Screening arsenic-doped crystals that contain oxygen for a given gap between filled and empty levels

Using r2SCAN in VASP 6.6.1, the gap between filled and empty levels is calculated for candidates from a set of 11 arsenic-doped crystals that contain oxygen, one after another, until one reaches 2.241 eV within 0.200 eV.

The following table summarizes the distance to the site's neighbours of the candidates, as obtained in earlier calculations.

| candidate | crystal structure | defect | mean distance to neighbours (Å) |
|---|---|---|---|
| PbTiO3 | P4mm | As-doped, cell of 30 atoms | 2.400 |
| ZnN2O6 | Pa-3 | As-doped, cell of 36 atoms | 1.641 |
| ScPO4 | I4_1/amd | As-doped, cell of 36 atoms | 1.679 |
| Pb3O4 | Pbam | As-doped, cell of 28 atoms | 1.883 |
| Ba5Ta4O15 | P-3m1 | As-doped, cell of 24 atoms | 2.527 |
| SiGe3O8 | Cmmm | As-doped, cell of 24 atoms | 2.422 |
| YPO4 | I4_1/amd | As-doped, cell of 36 atoms | 1.683 |
| Mg7ZnO8 | P2/m | As-doped, cell of 32 atoms | 2.356 |
| Sn2SeO3 | R-3m | As-doped, cell of 24 atoms | 2.631 |
| CdSb2O6 | P-31m | As-doped, cell of 27 atoms | 1.854 |
| SrCaO2 | R-3m | As-doped, cell of 28 atoms | 2.800 |

In earlier results for arsenic-doped crystals that contain oxygen, those with a larger distance to the site's neighbours mostly had a smaller gap between filled and empty levels. The search relies on this trend when choosing candidates.

The first calculation is made for As-doped PbTiO3 and yields 0.000 eV. The result lies below the target, so the search turns to As-doped Pb3O4, whose distance to the site's neighbours of 1.883 Å is smaller. Its calculated value is 0.000 eV. The value falls short of the target. The next choice is As-doped ZnN2O6, which has a smaller distance to the site's neighbours of 1.641 Å, and the calculation gives 3.294 eV. A straight line fitted to the previous two results reaches the target at a distance to the site's neighbours of about 1.718 Å. Of those not yet calculated, As-doped YPO4 (1.683 Å) comes nearest and yields 5.431 eV. Here the rule of thumb fails: As-doped YPO4 moves the result away from the target. The distance to the site's neighbours alone cannot predict the outcome, so the search proceeds. Since the result is above the target, a crystal with a larger distance to the site's neighbours is chosen next. This is As-doped CdSb2O6, whose distance to the site's neighbours is 1.854 Å, and its result is 2.364 eV. This crystal meets the target of 2.241 eV within the tolerance, and the search ends after five runs.